Setting the density of InBSb2 (P3m1) by biaxial strain in the (11-20) plane

This section determines the biaxial strain in the (11-20) plane at which InBSb2 (P3m1) has a density of 5.906 g/cm³, within 0.007 g/cm³, using MACE-MPA-0 in MACE 0.3.16. Runs are restricted to -1.6, -0.8, 0, +0.8 and +1.6 %, and no intermediate settings can be computed.

With the first setting, 0 %, the value is 5.832 g/cm³. It is known that stretching a crystal usually lowers its density. As the current value is too low, the next setting is -1.6 %, and it gives 5.908 g/cm³. This lies within the tolerance, and the search ends here.